The band gap of Li3Sb (I4/mmm) depends on the share of Sb replaced by As. We seek the setting that gives 1.518 eV, within 0.020 eV, using calculations with evGW@r2SCAN in VASP. The crystal structures used here had previously been relaxed with r2SCAN. Runs may be carried out at 0, 33.3, 66.7 and 100 %, and at no other settings.

A first calculation at 100 % gives a value of 2.078 eV. The first run was made at the extreme setting, and the value obtained is too high. Only settings on one side remain, so 66.7 % is taken next. It gives 1.807 eV. From a linear estimate based on the last two runs, the target should be reached at about 31 %. The run at 33.3 %, the nearest possible setting, gives 1.583 eV. The change was in the right sense but too small. The next run is therefore made further on, at 0 %, and gives 1.480 eV. We conclude that the target of 1.518 eV cannot be met with the available settings. It falls between the results for 0 % and 33.3 %, neighbours in the list, and both miss the tolerance. The closest result, 1.480 eV, belongs to 0 %. A linear fit between the two points reaches the target at about 12 %.

All of the runs described so far are summarised below in the order of their execution.

```
share replaced (%)  band gap (eV)
100                         2.078
66.7                        1.807
33.3                        1.583
0                           1.480
```